# Search over biaxial strain in the (001) plane for a target in-plane stress in AlNi (CsCl type)

This report covers a search for the biaxial strain in the (001) plane that gives AlNi (CsCl type) an in-plane stress of 3.9 GPa within 0.4 GPa, based on r2SCAN calculations in the unnamed plane-wave code. The available settings are limited to -1.5, -0.75, +0.75 and +1.5 %, and no runs are possible in between.

The first run, at +0.75 %, gives 2.0 GPa. The result so far is too low, and more stretching needs more tensile stress. On that basis the search continues with +1.5 %, which returns 3.8 GPa. This is within tolerance of the target, and the search ends.